## Tuning the minimum direct gap of In2TeS (Pmn2_1) through the strain along [001] under uniaxial stress

To find the strain along [001] under uniaxial stress at which In2TeS (Pmn2_1) attains a minimum direct gap of 2.09 eV, within 0.01 eV, we performed a series of mTASK calculations with VASP 6.6.1. The structures entering the calculations were taken from an earlier relaxation with r2SCAN. Since runs are possible only at -1, 0, +1 and +2 %, the answer is restricted to these values.

The first calculation, at -1 %, gives 2.23 eV. With the first run at the edge of the range giving too high a value, the search could continue in one direction only, and the run at 0 % then gave 2.19 eV. The straight line defined by the last two results crosses the target at approximately +2.5 %, so the next run was made at +2 %, the nearest available setting. It yields 2.09 eV. This is close enough to the target of 2.09 eV to fall within the tolerance, which ended the search.